This section determines the biaxial strain in the (001) plane at which MnMoGe2 (P2_1) has a maximum atomic spin moment of 2.100 μB, to within 0.010 μB, using LDA calculations in GPAW. The crystal structures were relaxed beforehand with a different method, PBE. I could run the calculations only at the following settings: -2, -1, 0, +1 and +2 %.

The starting point was 0 %, where the value came out as 2.246 μB. Too high a value and no indication of direction led to a second run, at -2 %, which yielded 2.104 μB. The result meets the target of 2.100 μB within the tolerance, which ended the search after two runs.